For Ca3AsBr3 (Pm-3m), we look for the share of Ca replaced by Sr at which the Debye temperature comes to 256 K, allowing 3 K either way. We use PBEsol in CP2K for each calculation. We can only run the calculations at the following settings: 0, 33.3, 66.7 and 100 %. Values in between are not available.

For a start, we try 0 %, which gives 280 K. Here is what we know so far: the first run used the end of the range, and its value is too high. The remaining settings all lie on one side of it. Trying 66.7 % next, we get 240 K. A linear estimate based on the last two runs points to about 40 %. At 33.3 %, the nearest available setting, the result is 258 K. This result is within the tolerance, and we are done after three runs.